Among 13 crystals that contain gallium, one with a bulk modulus of 25.9 GPa, within 2.0 GPa, was sought. Each candidate was calculated in turn with rVV10 in the unnamed plane-wave code. The mean nearest-neighbour distance of each candidate was known from earlier calculations and is listed below.

| candidate | structure | mean nearest-neighbour distance (Å) |
|---|---|---|
| Ga4BiSb3 | I4mm | 2.8784 |
| Ga2Se2S3 | C2/m | 2.4050 |
| Ga2SeS | Cm | 2.4104 |
| Ga2TeSe | P-6m2 | 2.5524 |
| Ga4TeSeS2 | P3m1 | 2.4785 |
| GaAlP2 | P-4m2 | 2.3876 |
| GaInSeS2 | Cmc2_1 | 2.3984 |
| ZnGa2SiAs4 | I-42m | 2.4417 |
| GaSe | R3m | 2.4961 |
| Ga3InSe4 | P3m1 | 2.5514 |
| Ga3InS4 | P3m1 | 2.4243 |
| GaGeTe3 | P-31m | 2.6595 |
| GaN | zinc blende | 1.9795 |

Candidates were chosen using a trend seen in earlier results for crystals that contain gallium, where a larger mean nearest-neighbour distance mostly came with a lower bulk modulus. The search began with GaInSeS2, whose bulk modulus came out as 38.0 GPa. The result was above the target, and the next candidate was chosen with a larger mean nearest-neighbour distance. This was Ga4TeSeS2 (2.4785 Å), which gave 31.6 GPa. The straight line through the two latest results met the target at a mean nearest-neighbour distance of about 2.5498 Å, and Ga3InSe4, at 2.5514 Å, was the nearest candidate left. It gave 30.1 GPa. From the last two results, a straight line pointed to a mean nearest-neighbour distance of about 2.7555 Å. The remaining crystal closest to this was GaGeTe3, with 2.6595 Å. Its result was 26.8 GPa. The value was within the tolerance, so this crystal was taken as the result of the search.